Goal for LiI (rock salt): find the pressure at which its entropy at 298 K reaches 34.0 J/(K·mol of atoms), within 0.4 J/(K·mol of atoms). We calculate this with PBEsol in VASP. The available settings are limited to 0, 1.5, 3 and 6 GPa, and the answer must be sought among these.

At 0 GPa the first run comes out at 41.5 J/(K·mol of atoms). Since the first run already used an extreme setting and its value was too high, the search can only move one way. 1.5 GPa is next and gives 38.8 J/(K·mol of atoms). Going by a linear estimate, about 4.2 GPa. The nearest setting is 3 GPa, giving 36.9 J/(K·mol of atoms). A straight line through the last two runs hits the target at about 5.3 GPa. The nearest available setting is 6 GPa, which gives 34.2 J/(K·mol of atoms). This falls within the tolerance of the target, and the search ends after four runs.